Among 11 crystals of space group I-42m, the aim is to find a crystal with a transverse speed of sound of 1.453 km/s, within 0.090 km/s. The calculations use GFN1-xTB in tblite 0.8.0 and treat one candidate at a time. For each candidate, the mean nearest-neighbour distance is already known from earlier calculations and is given below.

```
candidate  mean nearest-neighbour distance (Å)
Al4AsP3                                   2.40
Al4As3P                                   2.39
Ga4SbAsP2                                 2.48
Cu2HgI4                                   2.71
Cu2HgBr4                                  2.52
In4AsP3                                   2.59
Ga4SbAs2P                                 2.48
Si7Sn                                     2.43
In4SbP3                                   2.61
InB3P4                                    2.09
Al4SbAsP2                                 2.40
```

Since earlier results for crystals of space group I-42m show that those with a larger mean nearest-neighbour distance mostly have a lower transverse speed of sound, the mean nearest-neighbour distance of each candidate offered a guide to where its transverse speed of sound would lie.

Starting with Al4As3P, the calculation gives 2.961 km/s. This is too high, so a crystal with a larger mean nearest-neighbour distance is next: In4SbP3, whose mean nearest-neighbour distance is 2.61 Å. It gives 1.921 km/s. The last two results, joined by a straight line, point to a mean nearest-neighbour distance of about 2.71 Å. Running Cu2HgI4 (2.71 Å), the nearest remaining, gives 1.394 km/s. This matches the target of 1.453 km/s, so the search stops with this crystal.